**Target mean nearest-neighbour distance for MnAlGe (P4/nmm): search over thickness of a film with (100) faces**

This search targets a mean nearest-neighbour distance of 2.4768 Å, within 0.0010 Å, for MnAlGe (P4/nmm), varying the thickness of a film with (100) faces. All runs use PBEsol in Quantum ESPRESSO. Runs can be performed at 3.8, 5.8, 7.7 and 9.6 Å, and at no other setting.

Starting at 3.8 Å, the calculation returns 2.4978 Å.

The first run used the extreme setting at one end of the available range, and its value was already too high. Only settings on one side of it could therefore bring the value down, and the next run used 7.7 Å, which gave 2.4771 Å. This meets the target within the tolerance. In total, two runs were needed.